The task: find the biaxial strain in the (0001) plane at which CsMgCl3 (P6_3/mmc) has a band gap of 5.26 eV, give or take 0.01 eV. Calculations with PBE, run in VASP 6.6.1, will answer it. Before you choose, check which settings are available. The calculations exist only for -4.5, -3, -1.5 and 0 %.

To begin, a run at 0 % yields 5.11 eV.

Because we started at an extreme setting and the result was too low, there is only one direction left to go. Next comes -1.5 %, which gives 5.19 eV.

From the last two runs, a linear estimate puts the target at roughly -2.8 %. We take -3 %, the nearest available setting, and obtain 5.26 eV.

This result is close enough to the target of 5.26 eV, and the search stops here after three runs.